# Finding the pressure that gives Ag4Bi (Ccce) a chosen lattice parameter a

At which pressure does the lattice parameter a of Ag4Bi (Ccce) come to 5.7115 Å, within 0.0020 Å? We determine this with PW91 in SIESTA. The available settings are 0, 0.5, 1 and 1.5 GPa, and no others.

The first run, at 0 GPa, gives 5.7374 Å. The current result is too high. It is known that pressure usually shortens the lattice parameters. The search accordingly steps to 0.5 GPa, where the value becomes 5.7271 Å. The direction is right, but the step is too short. At 1 GPa, further along, the result is 5.7160 Å. We move further in the same direction, to 1.5 GPa, since the last step falls short. This yields 5.7049 Å. The target of 5.7115 Å lies between the results for 1 GPa and 1.5 GPa, two neighbouring settings, but neither result falls within the tolerance. The closer of the two is 1 GPa, with 5.7160 Å. A straight line between both results reaches the target at about 1.20 GPa.

The following table summarises all of these runs in the sequence in which they are carried out.

```
pressure (GPa)   a (Å)
0               5.7374
0.5             5.7271
1               5.7160
1.5             5.7049
```